Using PET-OMat-S in UPET, we will search for the share of W replaced by Nb at which the lattice parameter a of W (bcc) comes to 3.190 Å, allowing a deviation of 0.001 Å. You cannot pick any value you like here. Runs are possible at 0, 3.12, 6.25 and 12.5 %, and at no other settings.

To begin, a run at 6.25 % yields 3.193 Å. This value is above the target, and one point alone does not show the direction to move. A second run at 3.12 % gives 3.190 Å. Since this lies within the tolerance, no further runs are needed.